This memo records a search for the share of W replaced by Co at which TaWMo (P3m1) reaches a density of 12.489 g/cm³, give or take 0.100 g/cm³. All runs use MACE-MPA-0 in MACE 0.3.16. For this check, calculations are possible at 0, 33.3, 66.7 and 100 % only, and I cannot add intermediate settings.

A first calculation at 66.7 % yields 13.479 g/cm³.

That is too high, and one run does not tell me which direction to go, so I tried 100 % next. It gives 12.545 g/cm³.

This is close enough to the target of 12.489 g/cm³, and the search ends after two runs.